### Films that contain niobium with a desired electron affinity

Among 13 films that contain niobium, we seek one with an electron affinity of 2.7 eV ± 0.1 eV, computing candidates in turn with PBE using Quantum ESPRESSO.

Earlier calculations give the mean nearest-neighbour distance of each candidate:

| candidate | crystal structure | film | mean nearest-neighbour distance (Å) |
|---|---|---|---|
| Y2ScNbO7(010) | Cm | 9.6 Å | 1.96 |
| NbVO5(100) | Pmn2_1 | 5.6 Å | 1.73 |
| NbSiC2(11-20) | R3m | 6.4 Å | 1.90 |
| Ba2LaNbO6(010) | C2/m | 6.1 Å | 2.15 |
| NbAlO4(100) | C2/m | 5.8 Å | 1.86 |
| NbBO4(110) | I4_1/amd | 8.9 Å | 1.58 |
| LaNbO4(001) | I4_1/a | 14.7 Å | 1.97 |
| Li2TaNbO6(010) | Amm2 | 13.3 Å | 1.90 |
| Nb3N5(001) | Cmcm | 5.2 Å | 1.94 |
| LiNbO3(11-20) | R3c | 7.8 Å | 1.88 |
| NbMnO4(100) | I-4m2 | 7.9 Å | 1.90 |
| Ba2YNbO6(110) | Fm-3m | 6.0 Å | 2.12 |
| TaNbO5(010) | Cm | 5.8 Å | 1.87 |

Earlier results for films that contain niobium show that a larger mean nearest-neighbour distance mostly goes with a smaller electron affinity, which guides the choice.

For Li2TaNbO6(010), the first candidate, the electron affinity is 4.3 eV. The value is too high. Ba2YNbO6(110), with a larger mean nearest-neighbour distance (2.12 Å), gives 2.8 eV. This is the crystal sought, found after two runs.